We search 11 crystals that contain strontium for a maximum zone-centre phonon frequency without LO shift of 564 cm⁻¹, within 30 cm⁻¹. Each candidate is calculated in turn with PET-OMat-S in UPET 0.3.1. For each candidate, the mean nearest-neighbour distance is known from earlier work. The table collects these results.

<table>
<tr><th>candidate</th><th>structure</th><th>mean nearest-neighbour distance (Å)</th></tr>
<tr><td>Sr2PCl</td><td>R-3m</td><td>3.065</td></tr>
<tr><td>Sr4NbSbS8</td><td>C2/m</td><td>2.638</td></tr>
<tr><td>Sr2GaAsN4</td><td>P4mm</td><td>2.069</td></tr>
<tr><td>SrTiNi2Sb2</td><td>R3m</td><td>2.563</td></tr>
<tr><td>SrFe2PbO6</td><td>P4/mmm</td><td>2.118</td></tr>
<tr><td>Sr2VAlO6</td><td>P4/mmm</td><td>2.046</td></tr>
<tr><td>SrB6</td><td>Pm-3m</td><td>1.899</td></tr>
<tr><td>Sr2AgAuSb2</td><td>P-6m2</td><td>3.013</td></tr>
<tr><td>Sr2NiWS6</td><td>Fm-3m</td><td>2.536</td></tr>
<tr><td>Sr2CrFeSe6</td><td>Fm-3m</td><td>2.671</td></tr>
<tr><td>SrCaTaAlO6</td><td>F-43m</td><td>2.090</td></tr>
</table>

The choice follows a trend seen in earlier results for crystals that contain strontium. Those with a larger mean nearest-neighbour distance mostly have a lower maximum zone-centre phonon frequency without LO shift.

The first candidate is SrB6. Its maximum zone-centre phonon frequency without LO shift comes out at 1187 cm⁻¹. This lies above the target. We therefore try Sr2CrFeSe6, whose mean nearest-neighbour distance is larger, at 2.671 Å. Its result is 216 cm⁻¹. Since the result is too low, SrCaTaAlO6 comes next. Its mean nearest-neighbour distance of 2.090 Å is smaller. The calculation gives 860 cm⁻¹. Since the result is too high, SrTiNi2Sb2 comes next. Its mean nearest-neighbour distance of 2.563 Å is larger. The calculation gives 274 cm⁻¹. The result is too low. We turn to a smaller mean nearest-neighbour distance and choose SrFe2PbO6 (2.118 Å). It yields 506 cm⁻¹. The target was 564 cm⁻¹. By the data and the search rule, the wanted mean nearest-neighbour distance lies between 2.090 Å and 2.118 Å. None of the remaining candidates lies in this range. The closest was SrFe2PbO6, at 506 cm⁻¹. So the search found no crystal.